The task was to find the thickness of a film with (110) faces that brought the work function of EuO (rock salt) to 2.305 eV, within 0.010 eV. Calculations were done with r2SCAN in the unnamed plane-wave code. Structural relaxation had been done separately, with PBEsol. The search was limited to the settings for which runs were possible, namely 3.5, 5.3, 7 and 8.8 Å.

The first run, at 8.8 Å, gave 2.482 eV.

Because the first run, at an extreme setting, already gave a value that was too high, the search could only move in one direction. 5.3 Å came next and gave 2.303 eV. That result lay close enough to the target of 2.305 eV, so no further runs were made.